We look for a crystal with a density of 15.422 g/cm³, allowing 0.300 g/cm³. There are 14 candidates, all crystals that contain nitrogen. The calculations use PBEsol in SIESTA, one candidate at a time.

The mean atomic mass of each candidate is already known:

```json
[
  {"candidate": "ZnNi3N", "structure": "Pm-3m", "mean atomic mass (u)": 51.09},
  {"candidate": "TaNbCN", "structure": "Pmm2", "mean atomic mass (u)": 74.97},
  {"candidate": "TaN", "structure": "NiAs type", "mean atomic mass (u)": 97.48},
  {"candidate": "Ti3Si3N8", "structure": "Pm", "mean atomic mass (u)": 24.28},
  {"candidate": "GaB2PN2", "structure": "P3m1", "mean atomic mass (u)": 25.06},
  {"candidate": "V2N", "structure": "rutile", "mean atomic mass (u)": 38.63},
  {"candidate": "NbN", "structure": "P-62m", "mean atomic mass (u)": 53.46},
  {"candidate": "InAlN2", "structure": "Pmc2_1", "mean atomic mass (u)": 42.45},
  {"candidate": "Ba3CaN2O", "structure": "P4/mmm", "mean atomic mass (u)": 70.87},
  {"candidate": "Y2GaInN4", "structure": "I-4m2", "mean atomic mass (u)": 52.30},
  {"candidate": "TiSiN2O", "structure": "Cc", "mean atomic mass (u)": 23.99},
  {"candidate": "TiMoN", "structure": "I4_1md", "mean atomic mass (u)": 52.61},
  {"candidate": "TiTaNbN3", "structure": "Imm2", "mean atomic mass (u)": 60.62},
  {"candidate": "Y3Sc2N5", "structure": "R-3m", "mean atomic mass (u)": 42.67}
]
```

Earlier results for crystals that contain nitrogen help here. In these, the density is mostly higher when the mean atomic mass is higher. The calculation for Ti3Si3N8 comes first. It gives a density of 3.362 g/cm³. The value is too low. A higher mean atomic mass should help, so we try TaNbCN (74.97 u). It gives 11.477 g/cm³. That is too low. So a crystal with a higher mean atomic mass is next: TaN, with 97.48 u. It gives 15.426 g/cm³. This crystal matches the target. The search ends.